For Al2Ru (Fddd), we search for the share of Al replaced by Ga that gives a lattice parameter b of 8.16 Å within 0.01 Å. The calculations use PET-OMat-S+D3(BJ) in UPET. Calculations are possible at 0, 25, 50, 75 and 100 % and at no intermediate or further settings.

The search begins at 25 %, where the result is 8.00 Å. To find the direction from a value that is too low, we add a run at 75 %, which yields 8.11 Å. From a linear estimate through the last two runs, the target lies at about 98 %. The closest setting we can use is 100 %, which gives 8.18 Å. The target of 8.16 Å lies between the results for 75 % and 100 %, two neighbouring settings, but neither result falls within the tolerance. The closer of the two is 100 %, with 8.18 Å. A straight line between both results reaches the target at about 93 %.